For NiAs (NiAs type), I look for the biaxial strain in the (0001) plane at which the in-plane stress comes to 2.203 GPa, within 0.400 GPa, using PET-OMat-S in UPET. Keep in mind that the setup allows -2, -1, +1 and +2 % and nothing else.

My first run is at -1 %. It gives -2.301 GPa. At this point the result is too low, and more stretching needs more tensile stress. That points to +2 %, and the run there gives 3.466 GPa.

Drawing a straight line through the last two results, I expect the target near +1.3 %. I run the nearest available setting, +1 %, and get 1.932 GPa. That result is close enough to 2.203 GPa, and the search ends after three runs.